The task is to find which of 11 crystals that contain germanium has a formation energy of -0.627 eV/atom, within 0.100 eV/atom. The formation energy is calculated for one candidate at a time with MACE-MPA-0 in MACE. Values of volume per atom for the candidates, as obtained in earlier calculations, are collected below.

| candidate | volume per atom (Å³) |
|---|---|
| Pt2Ru2Si3Ge (Pm) | 14.9 |
| TaGe2 (P6_222) | 16.2 |
| Si7GeSnC7 (R3m) | 12.3 |
| TaGeSn2O8 (I-42m) | 11.4 |
| Co3PtSi2Ge2 (Amm2) | 12.8 |
| La2Mn3Ir3Ge4 (P2/m) | 17.7 |
| ZrSiGeSnO8 (I-4) | 10.6 |
| Ge7Sn (P-43m) | 24.7 |
| Mg2Cu2SiGeO8 (Imm2) | 10.3 |
| ZrSi2GeO8 (I-4m2) | 10.5 |
| CoPd2IrGe2 (P4/nmm) | 15.1 |

The selection relies on a trend seen in earlier results for crystals that contain germanium: a larger volume per atom mostly accompanies a higher formation energy.

The search begins with ZrSiGeSnO8, which gives -2.434 eV/atom. With the value too low, the next choice is La2Mn3Ir3Ge4, whose volume per atom of 17.7 Å³ is larger. The calculation gives -0.491 eV/atom. Joining the two latest results by a straight line gives a volume per atom of roughly 17.2 Å³ for the target. Among those left, TaGe2, with 16.2 Å³, lies nearest. Its result is -0.232 eV/atom. Contrary to expectation from the volume per atom, the result for TaGe2 is further from the target. The search proceeds with the remaining candidates. With the value too high, the next choice is Pt2Ru2Si3Ge, whose volume per atom of 14.9 Å³ is smaller. The calculation gives -0.588 eV/atom. With this result the target of -0.627 eV/atom is met within the tolerance, and the search among the crystals ends here.